Selecting a crystal by formation energy among crystals of four elements

Among 10 crystals of four elements, a crystal with a formation energy of −0.515 eV/atom, within 0.090 eV/atom, is sought. Each formation energy comes from a PBEsol calculation in the unnamed code, done one candidate after another. Earlier calculations give the mean nearest-neighbour distance for each candidate, as listed below.

| candidate | structure | mean nearest-neighbour distance (Å) |
|---|---|---|
| In3Au2PdSn6 | Cm | 2.8011 |
| GaIn3Sb2P2 | R3m | 2.5686 |
| BiSb3Te5Se | Cm | 2.9654 |
| ScZrTaO6 | P4_2nm | 2.0116 |
| TaNb2CN2 | P-6m2 | 2.2105 |
| Be7HgTe2Se6 | Amm2 | 2.2667 |
| AlInS2O | C2 | 2.1582 |
| Ta2NbWO8 | P-1 | 1.9977 |
| Cs2InAgI6 | Fm-3m | 3.1688 |
| CaPb3Se2S2 | P4/mmm | 2.9748 |

Guiding the choice here is a trend from earlier results for crystals of four elements, in which a larger mean nearest-neighbour distance mostly comes with a higher formation energy.

TaNb2CN2 is the first candidate. Its formation energy is −0.995 eV/atom.

Be7HgTe2Se6 follows, as its mean nearest-neighbour distance of 2.2667 Å is larger and the last result was too low. The result is −0.578 eV/atom.

Here the result falls within the tolerance, identifying this crystal as the one looked for.